**Target density for Ti3Co2NiSi3 (Amm2): search over share of Si replaced by Ge**

At which share of Si replaced by Ge does the density of Ti3Co2NiSi3 (Amm2) come to 6.511 g/cm³, within 0.090 g/cm³? Calculations with SevenNet-0 in SevenNet 0.13.0 are used to answer this. Runs can be performed at 0, 33.3, 66.7 and 100 %, and at no other setting.

Run 1 is made at 100 % and gives 7.180 g/cm³. The first run used the extreme setting at one end of the available range, and its value was already too high. Only settings on one side of it could therefore bring the value down, and the next run used 33.3 %, which gave 6.246 g/cm³.

From a straight line through the two latest runs, the target lies at about 52 %. The nearest setting available is 66.7 %. It gives 6.699 g/cm³. The target of 6.511 g/cm³ falls between the results for 33.3 % and 66.7 %, which are neighbouring settings. Both results miss it by more than the tolerance. The nearest is 66.7 %, which gives 6.699 g/cm³. On a straight line between the two, the target corresponds to roughly 53 %.

The following table summarizes every run described in the text, in the sequence in which it was performed.

| share replaced (%) | density (g/cm³) |
|---|---|
| 100 | 7.180 |
| 33.3 | 6.246 |
| 66.7 | 6.699 |